### The lattice parameter a of SrO (CsCl type) as a function of pressure

The question here: at what pressure does the lattice parameter a of SrO (CsCl type) reach 2.96 Å, within 0.01 Å? We answer it with r2SCANh calculations in VASP. Only the settings 0, 5, 10, 15 and 20 GPa can actually be computed here.

Our first calculation is at 0 GPa, and it gives 3.10 Å. We are too high at the moment. Recall that pressure usually shortens the lattice parameters. Following that, we try 5 GPa next, which gives 3.06 Å. The direction was right, but we are not there yet. At 10 GPa, further on, we get 3.02 Å. Right direction, too small a step. Going on to 20 GPa gives 2.96 Å. This is within the tolerance, and no further runs are needed.